Using SIESTA with PBEsol, a series of runs for In2Pt (antifluorite) was made to locate the biaxial strain in the (001) plane that gives an in-plane stress of -2.612 GPa to within 0.200 GPa. Runs are restricted to -2, -1, +1 and +2 %.

Starting at +2 %, the calculation yields 2.456 GPa.

So far the result is too high, and more stretching needs more tensile stress. The search therefore moves to -1 %, where the value is -1.237 GPa.

From a straight line through the two most recent results, the target should be met at roughly -2.1 %. At -2 %, the nearest available setting, the result is -2.474 GPa.

That is close enough to -2.612 GPa, and the search concludes after three runs.